So for TiSn3Te4S4 (R3m), we're looking for the share of Te replaced by Se where the density comes out at 5.087 g/cm³, within 0.020 g/cm³. The runs are LDA, done in CP2K. We can't pick any setting we like. We can run at 0, 25, 50, 75 and 100 %, and only there.

The first run is at 0 %, and it gives 5.422 g/cm³. The first run used the extreme setting. Its value came out too high. That leaves one direction. We try 50 % and get 5.230 g/cm³. Right direction, too small a step. Next is 75 %. Result: 5.180 g/cm³. Still short of the target. We go further, to 100 %. There it's 5.091 g/cm³. That is within the tolerance. We stop here.